My question here is which of 12 crystals of space group R-3c reaches a minimum direct gap of 0.87 eV, with a tolerance of 0.10 eV. I answered it by calculating candidates one after another with PBEsol in Quantum ESPRESSO.

From earlier calculations, the formation energy of each candidate is already known. I list these values in the following table.

<table>
<tr><th>candidate</th><th>formation energy (eV/atom)</th></tr>
<tr><td>CdCO3</td><td>−1.4146</td></tr>
<tr><td>GaBO3</td><td>−2.2142</td></tr>
<tr><td>Ca4PtO6</td><td>−2.4511</td></tr>
<tr><td>NbCuO3</td><td>−1.9512</td></tr>
<tr><td>LaAlSe3</td><td>−1.3232</td></tr>
<tr><td>Y2O3</td><td>−3.6310</td></tr>
<tr><td>AlGaS3</td><td>−0.7670</td></tr>
<tr><td>CrBO3</td><td>−2.2323</td></tr>
<tr><td>Ba4PtO6</td><td>−2.2199</td></tr>
<tr><td>Sr3As2</td><td>−1.0822</td></tr>
<tr><td>Ca4PdO6</td><td>−2.4087</td></tr>
<tr><td>Sr4PtO6</td><td>−2.3632</td></tr>
</table>

In earlier results for crystals of space group R-3c, the formation energy and the minimum direct gap have mostly moved in opposite directions, a higher formation energy going with a smaller minimum direct gap. I follow this trend in picking the next candidate.

For Ba4PtO6, the first candidate, I obtain 1.90 eV.

The result is above the target. Moving to a higher formation energy, I took CdCO3, at −1.4146 eV/atom, which gives 3.68 eV.

With CdCO3 the value went the wrong way, against the expected tendency. Clearly the formation energy does not settle the matter alone, and the search goes on. As the value is too high, I went on to Sr3As2, whose formation energy of −1.0822 eV/atom is higher. The calculation gives 0.83 eV.

I stop here, since this crystal meets the target of 0.87 eV.